### A target band gap among crystals of four elements

The target is a band gap of 2.42 eV, within 0.10 eV, and the candidates are 13 crystals of four elements. Calculations with PBEsol in GPAW 26.7.0 are run for one of them at a time. Before these calculations, the structures had been relaxed with a different method, PBE. For every candidate we already have the mean atomic mass, and the table gives it.

| candidate | mean atomic mass (u) |
|---|---|
| Al3BiAs2O12 (C2) | 35.1 |
| Hf3GeSn2N8 (Pm) | 68.4 |
| MgSnSeS (R3m) | 63.5 |
| TiCo2MoSi2 (P2_1/m) | 53.0 |
| Li2MgTa2O7 (I4/mmm) | 42.7 |
| ZrHfCo4Si4 (Cmmm) | 61.8 |
| Na2Ca2SbAs (P4mm) | 53.8 |
| La2ScTiO6 (P4/mmm) | 46.7 |
| Si4Ge3Sn2Pb (Pm) | 77.5 |
| SiSnCO6 (P2) | 28.3 |
| Mn2ZnCdTe4 (Pm) | 99.8 |
| ZnGa2PbO6 (P-6m2) | 50.8 |
| MgZnAl4O8 (F-43m) | 23.3 |

Earlier results for crystals of four elements show that those with a higher mean atomic mass mostly have a smaller band gap, and this guides the choice.

We start with ZrHfCo4Si4, which gives 0.00 eV. The result falls short of the target. Next comes MgZnAl4O8, with a lower mean atomic mass of 23.3 u, and it gives 4.21 eV. From a linear estimate based on the last two results, the target lies at a mean atomic mass of about 39.7 u. The nearest remaining candidate, Li2MgTa2O7 with 42.7 u, gives 2.08 eV. A straight line through the last two results puts the target at a mean atomic mass of about 39.6 u. Of the remaining candidates, Al3BiAs2O12 comes nearest (35.1 u), and it gives 1.81 eV. Contrary to the rule of thumb, Al3BiAs2O12 took us further from the target. The mean atomic mass alone does not decide the outcome, and we carry on. Since the value is too low, we pick a candidate with a lower mean atomic mass. That is SiSnCO6, at 28.3 u, which yields 2.45 eV. With this crystal the target of 2.42 eV is met, and the search ends after five runs.